The aim was to find the biaxial strain in the (001) plane for which the minimum direct gap of Ga6P5N (C222) equals 0.56 eV within 0.01 eV. All runs used PW91 in SIESTA. All structures used here were relaxed beforehand with PBE. Calculations are available only at the following settings: -1.2, 0, +1.2 and +2.4 %.

An initial calculation at -1.2 % yields 0.79 eV.

Since the initial calculation was performed at the extreme setting and already exceeded the target, the search could continue in one direction only. The setting +1.2 % was examined next and yielded 0.70 eV.

The value approached the target but did not reach it. A run further along, at +2.4 %, gives 0.56 eV.

The result is within the tolerance, so no further runs were required.